The task is to find the biaxial strain in the (111) plane at which AgCl (rock salt) has a band gap of 2.34 eV, allowing a deviation of 0.01 eV. To do so, we perform calculations with GLLB-SC in GPAW 26.7.0. It should be mentioned that the crystal structures were taken from an earlier relaxation with PBE. In the present case, a calculation can be run at -3, -2, -1 and 0 % only.

To begin with, we try 0 %, and the result is 2.42 eV. Since the first run sat at the edge of the available settings and its value was too high, the remaining settings all lie on one side. Of these, -2 % is tried next and gives 2.34 eV. The value agrees with the target of 2.34 eV within the tolerance, which concludes the search after two runs.